# The lattice parameter a of Ba2TiRuO6 (P4/mmm) as a function of pressure: locating a target value

Our question concerns Ba2TiRuO6 (P4/mmm): which pressure yields a lattice parameter a of 4.0123 Å within 0.0030 Å? We proceed by running PBE calculations in VASP. Calculations are available only at 0, 2, 4 and 6 GPa, so the answer has to be one of these settings.

At 0 GPa, the starting point, the result is 4.0188 Å.

The value so far is too high. Since pressure usually shortens the lattice parameters, the next setting to try is 4 GPa, which gives 3.9888 Å.

Since the target falls between the values at 0 GPa and 4 GPa, we try 2 GPa, which lies in between, and obtain 4.0034 Å.

The target of 4.0123 Å lies between the results for 0 GPa and 2 GPa, which are neighbouring settings, but neither result is within the tolerance. The closer of the two is 0 GPa, at 4.0188 Å. A straight line between them would reach the target at about 0.8 GPa.